Search among crystals of four elements for a target effective electron mass

Task: find which of 9 crystals of four elements had an effective electron mass of 0.28 mₑ, within 0.02 mₑ. The effective electron mass was calculated with PBEsol in VASP, one candidate at a time. Earlier calculations had given the band gap for every candidate. These values are listed below.

```
candidate          band gap (eV)
Na4Mg2SeS3 (Fmm2)           2.56
LaAl2BiO6 (P-3m1)           2.12
Al3GaInSb5 (Cm)             0.64
CsInBrCl (P4mm)             2.50
Hf2SiPbO8 (Imm2)            1.03
Mg3Zn5SeS7 (P3m1)           1.68
La2ScInO6 (R3)              4.08
Rb2KVO8 (I-42m)             1.10
BeAg2SnSe4 (I-4)            0.36
```

Previous results for crystals of four elements had shown that the effective electron mass was mostly larger where the band gap was larger. This was used to pick candidates.

1. Started with Rb2KVO8, which gave 3.48 mₑ.
2. Above target, so the search went to BeAg2SnSe4, whose band gap of 0.36 eV is smaller. Result: 0.06 mₑ.
3. Fitting a straight line to the last two results pointed to a band gap of about 0.41 eV. Next was Al3GaInSb5, with 0.64 eV, the nearest available. Result: 0.05 mₑ.
4. The result for Al3GaInSb5 moved away from the target, against the rule of thumb, so the band gap was not all that counted. The search went on. Result too low. Moved to a larger band gap with Hf2SiPbO8 (1.03 eV): 0.28 mₑ.

The value fell within the tolerance, so the search ended with this crystal.